To find the biaxial strain in the (0001) plane at which GaP (wurtzite) has a minimum direct gap of 1.740 eV (within 0.030 eV), I ran HSE06@PBE calculations in GPAW. All geometries come from an earlier relaxation with PBE. Calculations can only be done at -1.5, -0.75, 0, +0.75 and +1.5 %.

Starting at -1.5 %, the result is 2.315 eV.

The opening run was at the limit of the settings and gave too high a value. All other settings are therefore on the same side, and -0.75 % came next. It returned 2.173 eV.

From the last two runs, a linear estimate lands at about +1.54 %. At +1.5 %, the closest setting available, the result is 1.755 eV.

That is within the tolerance, so the search stops here.